Calculations with r2SCAN+rVV10 in VASP are used to locate the pressure at which the lattice parameter a of GaBN2 (Pmm2) equals 2.764 Å to within 0.001 Å. Runs are available only at 0, 1.5, 3 and 4.5 GPa.

We begin at 0 GPa and obtain 2.776 Å.

The current value is too high, and pressure usually shortens the lattice parameters. This points to 3 GPa as the next setting. It gives 2.764 Å. This meets the target of 2.764 Å within the allowed deviation. No further runs are needed.